The aim is to find which of 12 crystals of space group I4mm that contain carbon has an elastic constant C33 of 698.66 GPa, within 5.00 GPa. The elastic constant C33 is calculated with PBEsol in VASP, one candidate at a time.

Earlier calculations provide the formation energy for every candidate. These values are collected in the following table.

```
candidate,formation energy (eV/atom)
Hf2MoC2N,-0.988
Hf2NbCN2,-1.463
Ti2NbCN2,-1.429
HfTi2C2N,-1.259
HfTaWC3,-0.517
TaNbVC3,-0.568
Ti2NbC2N,-1.170
Hf2NbC2N,-1.239
HfTaNbC3,-0.789
TiTaWC3,-0.545
Zr2NbCN2,-1.410
ZrHf2C2N,-1.363
```

Earlier results for crystals of space group I4mm that contain carbon show that those with a higher formation energy mostly have a higher elastic constant C33. This trend guides the choice of the next candidate. The first candidate is HfTaWC3, and its elastic constant C33 comes out as 728.47 GPa. As the result exceeds the target, we turn to a crystal with a lower formation energy, namely TaNbVC3 (-0.568 eV/atom), which yields 656.92 GPa. Since the last result is too low, TiTaWC3 is chosen next for its higher formation energy of -0.545 eV/atom. The calculation gives 701.16 GPa. This crystal is therefore the one that was looked for, and the search ends here.